A target ionisation energy among films that contain aluminium

I look for an ionisation energy of 4.87 eV, within 0.04 eV, among 11 films that contain aluminium. The calculations are done with PBEsol in Quantum ESPRESSO, one crystal at a time.

The table below lists the band gap of every candidate, taken from earlier calculations.

\begin{tabular}{lrrr}
\hline
candidate & crystal structure & film & band gap (eV) \\
\hline
AlInBiP(11-20) & R3m & 4.3 Å & 1.439 \\
Sc4Al2Ga3N9(10-10) & – & 8 Å, Al at the surface & 0.648 \\
Al4GaAs2P3(11-20) & R3m & 3.9 Å & 1.934 \\
AlGa5N6(10-10) & P31m & 4.8 Å & 1.426 \\
AlIn4Sb5(100) & Imm2 & 4.6 Å & 1.119 \\
Al2Ga3P5(11-20) & R3m & 3.9 Å & 1.913 \\
AlB2N3(11-20) & P3m1 & 6.9 Å & 1.896 \\
AlGaO3(0001) & R-3 & 4.4 Å & 2.851 \\
AlGaInN3(010) & Cm & 8.1 Å & 1.089 \\
AlGaAsN(11-20) & P3m1 & 3.5 Å & 2.186 \\
Al2O3(0001) & P3\_121 & 8.3 Å & 3.508 \\
\hline
\end{tabular}

Earlier results for films that contain aluminium show that those with a larger band gap mostly have a higher ionisation energy. I use this to guide my choice.

1. Starting with AlGaAsN(11-20), I get 5.39 eV.
2. That is too high, so I turn to a crystal with a smaller band gap: AlInBiP(11-20), at 1.439 eV. It gives 5.03 eV.
3. A linear estimate from the last two runs gives a band gap of about 1.107 eV. The closest candidate still available is AlIn4Sb5(100), at 1.119 eV, and it comes out at 4.88 eV.

That meets the target 4.87 eV within the tolerance, so the search ends with this crystal.